## Locating the biaxial strain in the (001) plane at which Al6CoPtRu4 (P4/mmm) reaches a set density

At which biaxial strain in the (001) plane does the density of Al6CoPtRu4 (P4/mmm) reach 8.353 g/cm³, within 0.010 g/cm³? We answer this with PET-OMat-S calculations in UPET. We can run the calculation at -1, -0.5, 0, +0.5 and +1 %, but not at any other setting.

A first run at -0.5 % yields 8.498 g/cm³. Setting +0.5 % is tried next and gives 8.401 g/cm³. The choice follows from the last result being too high, since stretching a crystal usually lowers its density. A linear estimate from the last two runs puts the target near +0.99 %. We run at +1 %, the closest available setting, and obtain 8.351 g/cm³. That meets the target of 8.353 g/cm³ within the tolerance. The search ends after three runs.

Table of runs to date, in the order performed:

```
strain (%)	density (g/cm³)
-0.5	8.498
0.5	8.401
1	8.351
```